The question was at which biaxial strain in the (0001) plane the mean nearest-neighbour distance of Y2CoAgBi2 (R3m) reaches 2.7421 Å, to within 0.0008 Å. I've tried to answer it with PBEsol calculations in VASP 6.6.1. We can run at -2, -1, 0, +1 and +2 %, but not at anything in between or beyond those.

I started at 0 %, which gave 2.7397 Å. So far the value had come out too low. As stretching a crystal usually moves its atoms apart, the sensible next step was +2 %, and that run gave 2.7471 Å. Drawing a straight line through the last two results gives about +0.6 % for the target. The closest setting I could use was +1 %, and there the result was 2.7438 Å. None of the available settings gets within the tolerance. The target of 2.7421 Å sits between the results for 0 % and +1 %, adjacent settings, and the better of them is +1 % with 2.7438 Å. A linear interpolation suggests the target would be reached at about +0.6 %.